**Which pressure gives Co2RuSi6 (P-3m1) the wanted lattice parameter c**

The lattice parameter c of Co2RuSi6 (P-3m1) should come to 9.49 Å, within 0.01 Å. The question is which pressure achieves this, and PBE calculations in Quantum ESPRESSO 7.5 settle it. The calculations could be run only at 0, 5, 10 and 20 GPa.

A first run at 0 GPa returns 9.74 Å. A known effect guides the next step: pressure usually shortens the lattice parameters. The value so far is too high. So the search moves to 10 GPa. That run gives 9.60 Å. The last two runs define a straight line. It hits the target at roughly 17.9 GPa. At 20 GPa, the nearest setting, the value is 9.48 Å. It lies within the tolerance of the target. No further run is needed.